# Searching crystals that contain palladium for a wanted Young's modulus

I am searching 12 crystals that contain palladium for a Young's modulus of 222 GPa, within 6 GPa, calculating one candidate at a time with PET-OMat-S in UPET 0.3.1. From earlier calculations I already have the formation energy of each candidate:

| candidate | structure | formation energy (eV/atom) |
|---|---|---|
| AgAuPdSn | Pm | −0.225 |
| MnFeNi9Pd | P4mm | −0.061 |
| CoNiPdWSi8 | R3m | −0.203 |
| Co2NiPd | P2_1/m | 0.034 |
| Pd4Pt2Ge3 | Amm2 | −0.505 |
| CaZn3Pd2 | Cmmm | −0.555 |
| PdPtTe4 | P-3m1 | −0.386 |
| CoNiPdPt | P4mm | −0.035 |
| CoPdSiGe | P4mm | −0.291 |
| Pd2Pt7 | P-31m | −0.023 |
| MnNiPd2 | Pmm2 | −0.113 |
| CoPd4PtGe3 | Pm | −0.359 |

Among crystals that contain palladium, a higher formation energy has mostly gone with a higher Young's modulus in earlier results, so I let that guide the choice. For CoNiPdPt, the first candidate, the result is 215 GPa. To bring the value up I chose Pd2Pt7, whose formation energy of −0.023 eV/atom is higher. Its result is 114 GPa. With Pd2Pt7 the result got further from the target, so the formation energy alone does not decide it. To bring the value up I chose Co2NiPd, whose formation energy of 0.034 eV/atom is higher. Its result is 217 GPa. That matches 222 GPa within tolerance, so I have my crystal.